To find which of 12 crystals that contain sulfur reaches a band gap of 3.8 eV within 0.1 eV, we ran PBEsol+D3(BJ) calculations in GPAW 26.7.0, one candidate at a time. The structures used here had been relaxed beforehand with r2SCAN.

For each candidate, the mean atomic mass was known beforehand:

```
candidate   structure  mean atomic mass (u)
Mg3SeS2            Cm                  36.0
Ge2SeS3            C2                  53.4
InS          wurtzite                  73.4
Zn3Te2S        Cmc2_1                  80.6
Na2SrSiS4       I-42m                  36.2
Zn4Te2SeS       P-42m                  78.5
Mg3ZnSe2S2         C2                  45.0
ZnAlGaS4          I-4                  41.5
SrC2S2N2         C2/c                  29.1
CuS            P6_3mc                  47.8
Zn2SeS             Pm                  60.4
MgHg2S3          P3m1                  86.9
```

We used a trend from earlier results for crystals that contain sulfur: those with a higher mean atomic mass mostly have a smaller band gap.

1. For Zn3Te2S, the first candidate, the result was 1.4 eV.
2. Since the result was too low, we chose Mg3ZnSe2S2, with a lower mean atomic mass (45.0 u). Its result was 2.5 eV.
3. The result fell short of the target, so we went to SrC2S2N2, whose mean atomic mass of 29.1 u is lower. It gave 3.8 eV.

So this was the crystal in question, found after three runs.